Out of 13 crystals that contain hafnium, we wanted the one whose maximum zone-centre phonon frequency without LO shift is 118 cm⁻¹, give or take 20 cm⁻¹. Each candidate was calculated in turn with PBEsol, using CP2K.

The table below lists the mean nearest-neighbour distance for each candidate, as known from earlier calculations.

| candidate | structure | mean nearest-neighbour distance (Å) |
|---|---|---|
| HfPbSO2 | P4/mmm | 2.31 |
| Hf2As2S | P-3m1 | 2.61 |
| LuHf | WC type | 3.18 |
| Hf2SN2 | P-3m1 | 2.23 |
| HfZnCu2Se4 | I-4 | 2.43 |
| HfAlTlBi2 | P-4m2 | 3.01 |
| Sr2HfTiO6 | I4/m | 2.11 |
| HfTiC2 | P4/mmm | 2.23 |
| HfSnTe4 | Imma | 2.91 |
| Hf2Si3Ge | C2 | 2.65 |
| HfRuSi | half-Heusler | 2.60 |
| HfMo | CsCl type | 2.85 |
| HfTi2CN2 | P3m1 | 2.16 |

For crystals that contain hafnium, earlier results suggest a trend: the mean nearest-neighbour distance and the maximum zone-centre phonon frequency without LO shift tend to move in opposite directions, so those with a larger mean nearest-neighbour distance mostly have a lower maximum zone-centre phonon frequency without LO shift. This guides which one to pick. Starting with HfRuSi, the calculated maximum zone-centre phonon frequency without LO shift is 239 cm⁻¹. This is more than the target, which points toward a larger mean nearest-neighbour distance. HfMo, with 2.85 Å, gives 180 cm⁻¹. From a linear estimate based on the last two results, a mean nearest-neighbour distance of about 3.11 Å is needed. Among the remaining crystals LuHf, at 3.18 Å, is nearest to that. It gives 123 cm⁻¹. That is close enough to 118 cm⁻¹, so the search stops with this crystal.